The task: find one of 9 crystals of space group Pm-3m whose density is 3.4 g/cm³, within 0.2 g/cm³. We calculate candidates one by one with PBE in VASP 6.6.1.

The mean atomic mass of every candidate is already known. The table lists it.

| candidate | mean atomic mass (u) |
|---|---|
| Cd3NiO | 82 |
| Os | 190 |
| HfNb3F | 95 |
| Co4F | 51 |
| Ti2B3 | 26 |
| Ge2F3 | 40 |
| Sc3Te2 | 78 |
| Ho3RuP | 125 |
| LiP4Te3 | 64 |

Earlier results for crystals of space group Pm-3m show that those with a higher mean atomic mass mostly have a higher density. We use this to guide the choice.

1. First we calculate Sc3Te2. We get 4.3 g/cm³.
2. We need a lower value, so we move to a lower mean atomic mass. LiP4Te3 has 64 u and gives 5.1 g/cm³.
3. LiP4Te3 breaks the rule of thumb. Its result moves away from the target. The mean atomic mass alone does not decide. We continue. We need a lower value, so we move to a lower mean atomic mass. Co4F has 51 u and gives 6.9 g/cm³.
4. The result for Co4F moves away from the target. This goes against the rule of thumb. So the mean atomic mass is not all that counts. The search goes on. We need a lower value, so we move to a lower mean atomic mass. Ti2B3 has 26 u and gives 3.5 g/cm³.

This is the crystal we are looking for, so the search ends.